## Among crystals that contain boron: which crystal has the density we need

We have 8 crystals that contain boron to choose from. We want one with a density of 3.0 g/cm³, give or take 0.2 g/cm³. Each candidate is calculated in turn with PBE in VASP. For each candidate we already know the mean atomic mass. The table lists it.

```
candidate         mean atomic mass (u)
InFe2B (P4/mmm)                     59
HfSi2B2 (P-1)                       51
B3I (Cu3Au type)                    40
Al3WB2 (P-4m2)                      48
HfB2 (P4_2/nmc)                     67
MgB3 (P6/mmm)                       14
Ru3B2 (Pn-3m)                       65
MgB (P4/mmm)                        18
```

Earlier results give us a rule of thumb for crystals that contain boron. When the mean atomic mass is higher, the density is mostly higher too. This guides which candidate we try.

1. We start with Ru3B2. The result is 8.1 g/cm³.
2. We are above the target. So we look for a lower mean atomic mass. MgB, at 18 u, gives 2.4 g/cm³.
3. The result is too low. We move to a higher mean atomic mass and take Al3WB2 (48 u). It gives 6.4 g/cm³.
4. This is too high, so we go to a crystal with a lower mean atomic mass. That is B3I, with 40 u. Its result is 4.9 g/cm³.

So far the results point to a window. The wanted crystal should have its mean atomic mass between 18 u and 40 u. That follows from the data and from the rule we searched by. But no untried candidate sits in that window, so the search closes empty. Closest so far: MgB, with 2.4 g/cm³.